We want a crystal with a band gap of 2.548 eV, within 0.100 eV, from a list of 10 crystals of space group F-43m. Method: r2SCAN+rVV10, program: VASP 6.6.1, one candidate per run. Before these calculations, all structures had been relaxed with PBEsol. We already have the mean atomic mass for all candidates, listed here:

```
candidate   mean atomic mass (u)
LaCeOs4                      173
MgGa4CdO8                     39
CoNiCuSn                      75
KNaAlIn                       51
GaCu2Ag                       76
CaLiNbPbO6                    44
ZnIn4CdO8                     55
ZnCuRh4O8                     48
ZnAl4CdO8                     30
ZnGa4CdO8                     42
```

Earlier work on crystals of space group F-43m suggests a rule of thumb: where the mean atomic mass is higher, the band gap is mostly smaller. We follow it here. The first run is MgGa4CdO8, giving 2.877 eV. Since the value exceeds the target, the next candidate is ZnCuRh4O8, whose mean atomic mass is higher at 48 u. Its result is 0.000 eV. Linear estimate: a mean atomic mass of about 40 u. The nearest remaining candidate is ZnGa4CdO8 at 42 u, which gives 2.578 eV. That settles it: this is the crystal we were looking for.